The task is to find which of 13 crystals that contain phosphorus has a minimum direct gap of 0.564 eV, within 0.050 eV. The minimum direct gap is calculated for one candidate at a time, with LDA in GPAW. The calculations use crystal structures that had already been relaxed with another method, PBE. What we know beforehand is the mean atomic mass of every candidate, listed here:

```
candidate   structure  mean atomic mass (u)
Al2GaAs2P        P3m1                  50.8
Al3In3As5P       P3m1                  69.2
Al3SbAsP         P3m1                  51.4
Al2GaP3            Cc                  36.1
AlIn3P4         P-43m                  61.9
InP              R-3m                  72.9
Ga2AsP            R3m                  61.3
B4Sb2AsP           Pm                  49.1
Al2GaIn2P5         Cm                  50.8
Ga5InP6            Cm                  54.1
Al4PN3             Pm                  22.6
GaIn2P3        C222_1                  65.4
Ca6SbPCl6      P4/mmm                  43.3
```

Within crystals that contain phosphorus, those with a higher mean atomic mass have in earlier results mostly shown a smaller minimum direct gap, so the mean atomic mass serves as a guide when choosing among the candidates. We start with Ca6SbPCl6 and obtain a minimum direct gap of 1.627 eV. The result is too high, so we pick InP, which has a higher mean atomic mass of 72.9 u. Its calculation gives 0.246 eV. The linear estimate from the last two results is a mean atomic mass of roughly 66.1 u. Among those left, GaIn2P3, at 65.4 u, is nearest, and its calculation gives 0.522 eV. The search is thus finished after three runs, since this crystal is the one we set out to find.